Calculations with vdW-DF-cx, run in SIESTA 5.4.2, are used to find the strain along [1-100] under uniaxial stress that brings the transverse strain of BiSbS3 (R3m) to 1.0 %, allowing 0.1 % either way. The choice is limited, as the calculations can be carried out only at -3, -1.5, +1.5 and +3 %.

At +1.5 %, the starting point, the result is -0.5 %.

So far the value is too low. Since a crystal that is stretched in one direction usually shrinks across it, the next setting to try is -1.5 %, which gives 0.5 %.

A straight line through the last two runs reaches the target at about -3.0 %. The nearest available setting is -3 %, which gives 1.0 %.

The run at -3 %, with 1.0 %, meets the target, so we can stop after three runs.